Looking for a target Young's modulus among crystals of three elements

This search goes through 10 crystals of three elements to find one with a Young's modulus of 49.9 GPa, within 10.0 GPa. The Young's modulus is calculated for one candidate at a time, using MS2 in VASP. For each candidate, the mean nearest-neighbour distance is already known from earlier calculations:

| candidate | structure | mean nearest-neighbour distance (Å) |
|---|---|---|
| ZrPdSn | half-Heusler | 2.738 |
| CsSnCl3 | cubic perovskite | 3.007 |
| ZrPtSn | half-Heusler | 2.745 |
| Sc3InN4 | Pm-3m | 2.274 |
| ScInN2 | P4/mmm | 2.289 |
| CsGeCl3 | cubic perovskite | 2.850 |
| ScIn3N4 | Pm-3m | 2.310 |
| CsPbCl3 | cubic perovskite | 3.068 |
| Ca3GeAs | Pm-3m | 2.962 |
| CsCdCl3 | cubic perovskite | 2.851 |

Earlier results for crystals of three elements show that those with a larger mean nearest-neighbour distance mostly have a lower Young's modulus. We use that to pick the next candidate.

The first candidate, ZrPtSn, gives 186.6 GPa.

Too high, so the next candidate should have a larger mean nearest-neighbour distance. We take CsPbCl3 (3.068 Å) and get 27.3 GPa.

A linear estimate from the last two results points to a mean nearest-neighbour distance of roughly 3.022 Å. The closest remaining candidate is CsSnCl3, at 3.007 Å, which gives 27.2 GPa.

CsSnCl3 does not follow the rule of thumb: its result moved away from the target. So the mean nearest-neighbour distance is not everything, and we continue. Since that falls short, we go for a smaller mean nearest-neighbour distance. CsCdCl3, with a mean nearest-neighbour distance of 2.851 Å, gives 42.0 GPa.

So this crystal matches within the tolerance, and the search stops here.